### Finding a crystal with the wanted density of states near the Fermi level among crystals that contain tantalum

This page follows a search among 11 crystals that contain tantalum for a density of states near the Fermi level of 0.24 states/eV per atom, within 0.01 states/eV per atom. Each candidate gets its own HSE06 calculation in the unnamed code.

Previous calculations supply the mean nearest-neighbour distance for all candidates. We list them here.

<table>
<tr><th>candidate</th><th>mean nearest-neighbour distance (Å)</th></tr>
<tr><td>TaNbCN (R3m)</td><td>2.1780</td></tr>
<tr><td>TaW2N3 (R32)</td><td>2.1896</td></tr>
<tr><td>TaO (rock salt)</td><td>2.2224</td></tr>
<tr><td>TaSi2 (Cmcm)</td><td>2.5152</td></tr>
<tr><td>TaAl2N3O (Immm)</td><td>1.8377</td></tr>
<tr><td>Ta3NbSi2 (Fmm2)</td><td>2.5963</td></tr>
<tr><td>TaB (rock salt)</td><td>2.2881</td></tr>
<tr><td>TiTaMo4 (Cmmm)</td><td>2.6992</td></tr>
<tr><td>ZrHfTa2Si2 (Fmm2)</td><td>2.6631</td></tr>
<tr><td>ZrTaCN (R3m)</td><td>2.2252</td></tr>
<tr><td>Ta3VCN3 (P3m1)</td><td>2.1693</td></tr>
</table>

The choice of candidates follows earlier results for crystals that contain tantalum, in which those with a larger mean nearest-neighbour distance mostly show a higher density of states near the Fermi level.

1. The first candidate is TiTaMo4, and its density of states near the Fermi level comes out as 0.45 states/eV per atom.
2. Since the value is too high, we try ZrTaCN, which has a smaller mean nearest-neighbour distance (2.2252 Å). It gives 0.25 states/eV per atom.

That makes this crystal the one we want, and we stop here.